Setting the minimum direct gap of Zn2SiGeN4 (Pc) by means of the biaxial strain in the (001) plane

This section determines the biaxial strain in the (001) plane at which Zn2SiGeN4 (Pc) has a minimum direct gap of 4.12 eV, to within 0.02 eV, using mBJ calculations in VASP. All structures had first been relaxed using PBEsol. I could run the calculations only at the following settings: -2, -1, 0, +1 and +2 %.

My first calculation was made at 0 % and gave 3.95 eV. The value was too low. Since one run alone does not indicate the direction, a second run followed at +2 %, giving 3.67 eV. According to a linear estimate, the target lies at about -1.2 %. The run at -1 %, as close to this as the settings allow, gave 4.04 eV. A straight line through the last two runs reaches the target at about -1.6 %. The nearest available setting is -2 %, and it gave 4.11 eV. With this value inside the tolerance, I ended the search, having made four runs.